We search among 14 crystals of four elements for one with a formation energy of -2.93 eV/atom within 0.10 eV/atom, computing one candidate at a time with MACE-MPA-0 in MACE.

The table below lists the mean nearest-neighbour distance of each candidate from earlier calculations.

| candidate | mean nearest-neighbour distance (Å) |
|---|---|
| Hf4NiPt3Ge4 (R3m) | 2.60 |
| BaSrSb4O12 (P2/m) | 2.09 |
| Zr2InMo2Te8 (Imm2) | 2.77 |
| ZrTiGe2O6 (P4mm) | 2.01 |
| Li4AlAgAu2 (R-3m) | 2.66 |
| InCu2BiO4 (P2/m) | 1.95 |
| YAl2BiO6 (P-3m1) | 1.96 |
| InCo3CuAg (P3m1) | 2.57 |
| NaHf2BiO6 (I-42m) | 2.18 |
| Hf2SiGeO8 (I-4m2) | 1.77 |
| Li4ZnAg2Sn (R3m) | 2.75 |
| BaZrAl2O6 (P2_1/m) | 1.89 |
| BaSrCuO3 (Pmmm) | 2.20 |
| Ga2InBAs4 (P3m1) | 2.38 |

Earlier results for crystals of four elements show that those with a larger mean nearest-neighbour distance mostly have a higher formation energy. This guides the choice of the next candidate.

We start with NaHf2BiO6. The calculation gives -2.80 eV/atom. This is too high, so we take a crystal with a smaller mean nearest-neighbour distance next: BaSrSb4O12, whose mean nearest-neighbour distance is 2.09 Å. It gives -2.09 eV/atom. For BaSrSb4O12 the value moves the wrong way. The mean nearest-neighbour distance guides the search only in part, and we continue. Since the result is too high, we go to a smaller mean nearest-neighbour distance: BaZrAl2O6, at 1.89 Å, gives -2.99 eV/atom. The value meets the target of -2.93 eV/atom within the tolerance, so this crystal is the one we want.